We search 13 crystals that contain indium for one with an effective electron mass of 0.32 mₑ to within 0.01 mₑ, computing each candidate in turn with PBE in GPAW. These calculations start from structures relaxed with LDA.

The candidates and their band gap, as obtained in earlier calculations, are:

| candidate | band gap (eV) |
|---|---|
| ScAlInN3 (P3m1) | 1.721 |
| Al3InO6 (R3) | 3.939 |
| Al2GaInSe6 (Cm) | 1.437 |
| Ga3InO6 (R3) | 2.448 |
| ScInN2 (Cm) | 1.517 |
| InBN2 (P3m1) | 0.873 |
| Al2GaInO6 (R3) | 3.364 |
| ScAl6Ga3In2P12 (P1) | 1.586 |
| AlIn3O6 (R3) | 2.002 |
| ScInN2 (P3m1) | 1.632 |
| AlInO3 (R3c) | 2.667 |
| AlInS3 (P6_3/mmc) | 1.272 |
| AlGaIn4N6 (P3m1) | 0.373 |

Earlier results for crystals that contain indium show that a larger band gap mostly goes with a larger effective electron mass, which guides the choice of candidates. For AlInS3, the first candidate, the effective electron mass comes out as 0.16 mₑ. The result falls short of the target. We turn to AlInO3, whose band gap is larger at 2.667 eV, and obtain 0.30 mₑ. Too low: the next candidate needs a larger band gap. Al2GaInO6, at 3.364 eV, yields 0.33 mₑ. With the target of 0.32 mₑ met, this crystal is the one sought, found after three runs.